The biaxial strain in the (11-20) plane that brings the density of YRu3Si2 (P6/mmm) to 8.008 g/cm³ ± 0.008 g/cm³ is sought, using LDA in SIESTA. Permitted settings for the runs are -1.5, -1, -0.5 and 0 %. Intermediate values are not available.

A first calculation at 0 % yields 7.991 g/cm³.

The value is too low. Since stretching a crystal usually lowers its density, the next run uses -0.5 %, which gives 8.032 g/cm³.

Look at -0.5 % and 0 %. No other setting lies between them. The target of 8.008 g/cm³ falls between their results. But both results miss the tolerance. So the search ends with 0 % as the closest, at 7.991 g/cm³. Drawing a straight line between the two results gives about -0.21 %.